The objective was a shortest interatomic distance of 2.435 Å (tolerance 0.004 Å) for CdGeAs2 (chalcopyrite), adjusted through the pressure. Runs were done in the unnamed code with r2SCAN. Runs were restricted to 0, 0.9, 2.1, 4.5, 9, 15 and 22.5 GPa.

A first calculation at 22.5 GPa returned 2.279 Å. The last result was too low. The next setting, 15 GPa, was chosen on the side indicated by the fact that pressure usually brings the atoms closer together. It gave 2.319 Å.

A straight-line estimate through the last two results gave roughly -6.75 GPa. Rounded to the nearest available setting, 0 GPa, this yielded 2.446 Å. A linear estimate from the last two results put the target at about 1.30 GPa. The run was made at 0.9 GPa, the closest setting, and gave 2.435 Å. That value lay within the tolerance, and the search was closed.

A complete log of the runs, in order of execution, follows.

```
pressure (GPa)  shortest distance (Å)
22.5                            2.279
15                              2.319
0                               2.446
0.9                             2.435
```